Using SevenNet-0 in SevenNet 0.13.0, we calculate the maximum zone-centre phonon frequency without LO shift of 12 crystals that contain rhenium one at a time until one comes to 617 cm⁻¹, within 20 cm⁻¹.

Earlier calculations provide the volume per atom of every candidate. We collect them in the following table.

| candidate | volume per atom (Å³) |
|---|---|
| Li2IrReO6 (R3) | 10.24 |
| ScRe6Sn6 (P6/mmm) | 19.22 |
| SrReF6 (R-3m) | 14.17 |
| CaReF6 (R-3m) | 13.32 |
| ReTeS (F-43m) | 22.81 |
| BaReF6 (R-3m) | 15.49 |
| Ba2MnReSb4 (I-4m2) | 30.04 |
| ZrHfRe2Si2 (Pm) | 16.12 |
| CoRePb2O6 (I4/m) | 12.99 |
| Ba2TlReO6 (Fm-3m) | 17.58 |
| RePbF6 (R-3m) | 14.64 |
| Re2MoTeO12 (P4mm) | 14.10 |

Previous results for crystals that contain rhenium point to a simple trend, in which those with a larger volume per atom mostly have a lower maximum zone-centre phonon frequency without LO shift. The choice of candidates follows this trend.

Our first choice is Ba2MnReSb4. Its maximum zone-centre phonon frequency without LO shift is 174 cm⁻¹.

Too low, so we move to a smaller volume per atom and try ScRe6Sn6 (19.22 Å³). Its result is 227 cm⁻¹.

Since this falls short, the next candidate should have a smaller volume per atom. We take CoRePb2O6, with 12.99 Å³, and get 666 cm⁻¹.

The straight line through the last two results meets the target at a volume per atom of about 13.69 Å³, so CaReF6, with 13.32 Å³, comes next. It gives 630 cm⁻¹.

Its value matches the target of 617 cm⁻¹ within the tolerance, so this is the crystal the search was meant to find.